## Band gap of SiO2 (P1) as a function of biaxial strain in the (001) plane

Runs in VASP 6.6.1 with PBEsol are used to find the biaxial strain in the (001) plane at which the band gap of SiO2 (P1) comes to 5.619 eV, to within 0.004 eV. No setting other than -0.75, 0, +0.75 and +1.5 % can be run.

The search begins at 0 %, which gives 5.596 eV. The value is below the target. With only one run the direction is unclear, so +1.5 % is tried next, giving 5.537 eV. On a linear estimate the target lies at about -0.58 %. The nearest setting that can be used is -0.75 %. It gives 5.617 eV. This is close enough, and the search ends.